Among 13 crystals that contain indium, one with a band gap of 2.16 eV, within 0.09 eV, is sought. The band gap is calculated for one candidate after another with revTPSS in VASP 6.6.1. All calculations were performed on structures relaxed with r2SCAN.

The mean atomic mass of each candidate is already known and is listed below.

| candidate | mean atomic mass (u) |
|---|---|
| In5As4P (Imm2) | 90.5 |
| AlIn3O6 (R3) | 46.7 |
| KInS2 (R-3m) | 54.5 |
| GaInCu2O4 (P2/m) | 47.0 |
| AlGaInAs3 (Cm) | 72.7 |
| Sc2Ga2InN5 (R3m) | 41.4 |
| Y7InO12 (Pm) | 46.5 |
| ScGaIn2N4 (C2/m) | 50.0 |
| InTlSe2 (I4/mcm) | 119.3 |
| InBr3 (R-3c) | 88.6 |
| InCu (Imma) | 89.2 |
| Sc2GaIn2N5 (R-3m) | 45.9 |
| Cs2InAgI6 (Fm-3m) | 125.0 |

Among crystals that contain indium, a smaller band gap is mostly seen where the mean atomic mass is higher, according to earlier results. This guides the selection.

For Y7InO12, taken first, the band gap is found to be 3.02 eV. This is too high, so a crystal with a higher mean atomic mass is taken next: AlGaInAs3, with 72.7 u. It gives 0.75 eV. With a straight line through the last two results, the target is placed at a mean atomic mass of about 56.4 u. Of the candidates left, KInS2 is nearest, at 54.5 u, and the result is 2.17 eV. The crystal sought is thus found after three runs.